PET-OMat-S calculations in UPET locate the strain along [010] under uniaxial stress that gives Ti2W5 (C2/m) a mean nearest-neighbour distance of 2.7211 Å, within 0.0004 Å. We can run calculations only at -1.6, -0.8, 0, +0.8 and +1.6 %.

At 0 %, the first run yields 2.7228 Å. The current result is too high, and stretching a crystal usually moves its atoms apart. The search therefore tries -0.8 % next and obtains 2.7208 Å. That meets the target of 2.7211 Å within the tolerance, and the search stops.